Which of 12 crystals of space group Cm that contain sulfur has a volume per atom of 30.3 Å³, within 0.5 Å³, is determined by calculating the volume per atom for one candidate at a time with MACE-MPA-0+D3(BJ) in MACE.

The mean atomic mass is already known for each candidate and is listed below.

| candidate | mean atomic mass (u) |
|---|---|
| Ga5InSe4S2 | 70 |
| Hf3TiSe7S | 97 |
| WMoSe2S2 | 84 |
| Ga4Se3S | 68 |
| Ga2In2Te2SeS | 92 |
| Na4TiZn2SnSe6S2 | 58 |
| Bi3Sb3Te6Se2S | 130 |
| MoTeS | 85 |
| BeSnS2 | 48 |
| Zn4Cd4Te7S | 102 |
| Al8Se7S | 50 |
| ZrHfSN2 | 66 |

Among crystals of space group Cm that contain sulfur, a higher mean atomic mass has mostly gone with a larger volume per atom in earlier results. The choice of candidate is guided by this. Calculation of the first candidate, BeSnS2, yields 19.9 Å³. A higher mean atomic mass is sought because the last value is too low. The candidate Hf3TiSe7S (97 u) is taken and gives 22.7 Å³. With the result too low, Bi3Sb3Te6Se2S is calculated next, as its mean atomic mass of 130 u is higher. The value obtained is 30.7 Å³. For Bi3Sb3Te6Se2S, the 30.7 Å³ obtained lies within the tolerance, so Bi3Sb3Te6Se2S is taken as the answer.